### Screening of crystals that contain silicon for a wanted minimum direct gap

A minimum direct gap of 1.694 eV, to within 0.100 eV, is the aim of a search among 9 crystals that contain silicon. Candidates are calculated one at a time with WC in Quantum ESPRESSO. The geometries were taken from an earlier relaxation with PBEsol.

For every candidate, the mean atomic mass is already available, as listed below.

\begin{tabular}{lrr}
\hline
candidate & structure & mean atomic mass (u) \\
\hline
SiO2 & P2\_13 & 20.0 \\
Si3N4 & P6\_3/m & 20.0 \\
Mg2HfSiO6 & Cc & 35.1 \\
SnSiO4 & Cmmm & 35.1 \\
Si5Ge & P3m1 & 35.5 \\
Sc2TiSiO7 & Cm & 25.3 \\
SiGe & P3m1 & 50.4 \\
Si4GeC5 & I-4m2 & 24.5 \\
Sr2SiCN4 & C2/m & 33.9 \\
\hline
\end{tabular}

The choice is guided by earlier results for crystals that contain silicon, in which those with a higher mean atomic mass mostly have a smaller minimum direct gap.

The search starts with SiGe, giving 0.473 eV. The result falls short of the target, and a candidate with a lower mean atomic mass is therefore chosen, namely Si5Ge (35.5 u). It yields 1.326 eV. This is too low, so a crystal with a lower mean atomic mass is taken next: Sr2SiCN4, with 33.9 u. It gives 1.648 eV. The crystal sought is thus found after three runs.